Out of 10 crystals that contain arsenic, which one has a formation energy of −0.253 eV/atom, to within 0.010 eV/atom? I calculated the candidates one by one with SevenNet-l3i5+D3(BJ) in SevenNet 0.13.0.

For each candidate, the known mean atomic mass is given in the following table.

| candidate | structure | mean atomic mass (u) |
|---|---|---|
| GaIn5Sb3As3 | Cm | 102.8 |
| Rb2KAsCl3F3 | Fmm2 | 44.8 |
| Ga5SbAs2P2 | Imm2 | 68.2 |
| As2Te2O | R3m | 84.2 |
| Al4In4Sb4AsP3 | R3m | 76.4 |
| GaAlAs2 | P3m1 | 61.6 |
| As2Te2Se | R3m | 96.8 |
| GaInAsP | Pmn2_1 | 72.6 |
| As2Te2S | R3m | 87.4 |
| Ga3In2As4P | R3m | 76.9 |

For crystals that contain arsenic, earlier results show that those with a higher mean atomic mass mostly have a higher formation energy. That helps decide which candidate to try next.

The first candidate is GaAlAs2, with a formation energy of −0.369 eV/atom. Since the result is too low, I moved to a crystal with a higher mean atomic mass, namely Ga5SbAs2P2 (68.2 u), which gives −0.282 eV/atom. A linear estimate based on the last two results points to a mean atomic mass of around 70.4 u. I took GaInAsP, whose mean atomic mass of 72.6 u is closest, and got −0.269 eV/atom. Drawing a straight line through the last two points, the target corresponds to a mean atomic mass near 78.0 u. The nearest remaining crystal is Ga3In2As4P (76.9 u), which gives −0.251 eV/atom. This crystal matches the target within tolerance, which ends the search.